I am looking for a crystal among 13 point defects in crystals that contain scandium whose defect formation energy is 17.76 eV, within 0.50 eV. Each candidate is calculated in turn with r2SCAN in VASP. Earlier calculations already give the outward shift of the neighbours for every candidate. These values are collected in the following table.

| candidate | crystal structure | defect | mean outward shift of neighbours (Å) |
|---|---|---|---|
| ScAlInN3 | P3m1 | In-on-Sc antisite, cell of 24 atoms | 0.0 |
| YScInN3 | P3m1 | Y vacancy, cell of 23 atoms | 0.1 |
| ScAl3O6 | Cm | O vacancy (next to 2 Al and 1 Sc), cell of 29 atoms | 0.0 |
| LuScTa2O8 | C2 | Ta vacancy (site 1 of 2), cell of 23 atoms | 0.3 |
| MgSc2S4 | spinel | Mg vacancy, cell of 27 atoms | 0.0 |
| ScInN2 | Pmc2_1 | In vacancy, cell of 31 atoms | 0.2 |
| Sc2AlN3 | Cmcm | Sc-on-Al antisite, cell of 24 atoms | 0.1 |
| Sc5Si3 | P6_3/mcm | Sc vacancy (8-fold site), cell of 31 atoms | 0.0 |
| Ba3Sc2HfO9 | P-3m1 | Hf-on-Sc antisite, cell of 30 atoms | 0.0 |
| YScAl2N4 | P2/m | Al-on-Y antisite, cell of 32 atoms | -0.2 |
| YSc3B8 | P6/mmm | B vacancy (site 2 of 2), cell of 23 atoms | 0.2 |
| Sc3InN4 | I4/mmm | Sc-on-In antisite, cell of 32 atoms | -0.1 |
| YSc5N6 | P2/m | Y-on-Sc antisite (site 2 of 3), cell of 24 atoms | 0.1 |

For point defects in crystals that contain scandium, earlier results suggest that a larger outward shift of the neighbours mostly goes with a higher defect formation energy, and the choice of candidates follows this.

First candidate: the Sc-on-Al antisite in Sc2AlN3, with a defect formation energy of -1.89 eV.

Since the value is too low, a larger outward shift of the neighbours is needed. The In vacancy in ScInN2 has 0.2 Å and gives 6.67 eV.

A linear estimate from the last two results gives an outward shift of the neighbours of about 0.3 Å. The closest remaining candidate is the Ta vacancy in LuScTa2O8 (0.3 Å). Its result is 17.68 eV.

The search is complete after three runs, since this crystal is the one that was looked for.